Goal for GeO2 (rutile): find the pressure that gives a basal-plane lattice thermal conductivity at 300 K of 39.1 W/(m K), to within 0.4 W/(m K). Runs are done in GPAW at the PBEsol level. Runs can be done only at 0, 2, 4 and 8 GPa.

Run 1, at 0 GPa, yields 36.4 W/(m K).

With the first run at the end of the range and the result too low, the search can only go one way. 2 GPa comes next and gives 39.0 W/(m K). Close enough to 39.1 W/(m K). Stopped after two runs.